ZrC (rock salt): finding the strain along [001] under uniaxial stress that gives the wanted volume per atom

This report tracks a search: we vary the strain along [001] under uniaxial stress for ZrC (rock salt) until its volume per atom reaches 13.31 Å³ within 0.02 Å³, calculating with PBE in VASP. At present the workflow accepts just the settings 0, +1.5, +3 and +4.5 %.

Our first run uses 0 % and returns 13.07 Å³. The last run leaves the value too low. It is known that stretching a crystal usually gives it more volume. Accordingly, the next run takes +3 %, giving 13.32 Å³. The value is close enough to 13.31 Å³, so no further runs follow. We interpolate between the runs and find that 13.31 Å³ exactly corresponds to about +2.88 %.